# Identification of a crystal of prescribed band gap among crystals that contain nitrogen

Among 10 crystals that contain nitrogen, a crystal with a band gap of 4.691 eV (tolerance 0.200 eV) is sought. Candidates are calculated one after the other with GLLB-SC using GPAW 26.7.0. Structural relaxation was carried out in advance with r2SCAN.

For each candidate, the mean atomic mass is available in advance, as shown below.

| candidate | structure | mean atomic mass (u) |
|---|---|---|
| Si3Ge3N8 | P31c | 29.59 |
| Sc3AlN4 | C2/m | 27.23 |
| Zr3Ge3N8 | R-3m | 43.12 |
| Zr3Si3N8 | P-6 | 33.57 |
| ZnH8Br2N4 | C2/m | 19.29 |
| ZrBN2Cl | I-4m2 | 33.10 |
| CdGe2SnN4 | Cm | 54.05 |
| GaAlN2 | Cm | 31.18 |
| HfGe2N4 | spinel | 54.25 |
| MgSiGeSnN4 | Cm | 37.47 |

Among crystals that contain nitrogen, those with a higher mean atomic mass have mostly been found to have a smaller band gap. The choice is guided accordingly.

Starting with CdGe2SnN4, the result is 0.701 eV. The value falls short of the target. Next, Si3Ge3N8 is chosen for its lower mean atomic mass (29.59 u), and 5.555 eV is obtained. By a straight line through the last two points, the target lies near a mean atomic mass of 33.94 u. Zr3Si3N8, with 33.57 u, comes closest and gives 4.022 eV. A straight line through the last two results puts the target at a mean atomic mass of about 31.83 u. Of the remaining candidates, GaAlN2 comes nearest (31.18 u) and gives 4.640 eV. The target, 4.691 eV, is met by this crystal, which is therefore the one sought.